We ask at which biaxial strain in the (11-20) plane the volume per atom of Al2O3 (R-3c) reaches 8.775 Å³, within 0.010 Å³. PET-OMat-S+D3(BJ) calculations in UPET answer this. Calculations are available only at 0, +0.75, +1.5 and +2.25 %.

The first run, at 0 %, gives 8.590 Å³. The current result is too low. It is known that stretching a crystal usually gives it more volume. The search therefore moves to +0.75 %, which gives 8.684 Å³. The last two runs suggest, by a straight line, about +1.48 %. The closest setting we can use is +1.5 %. It yields 8.777 Å³. The tolerance is met, and the search ends here.